Calculations with PBEsol in GPAW determine at which biaxial strain in the (0001) plane the mean nearest-neighbour distance of InP (wurtzite) reaches 2.5540 Å within 0.0010 Å. The accessible settings are limited to -2, -1, 0, +1 and +2 %.

We start at −2 %, which gives 2.5117 Å.

The current value is too low, and stretching a crystal usually moves its atoms apart. Accordingly, 0 % is tried next and yields 2.5392 Å.

A straight line through the last two runs reaches the target at about +1.1 %. The nearest available setting, +1 %, gives 2.5509 Å.

The step was in the right direction but too short. Going further, to +2 %, gives 2.5545 Å.

This is within tolerance of the target, and the search ends.

For reference, the complete sequence of runs is tabulated below.

```
strain (%)  mean nearest-neighbour distance (Å)
−2                                       2.5117
0                                        2.5392
1                                        2.5509
2                                        2.5545
```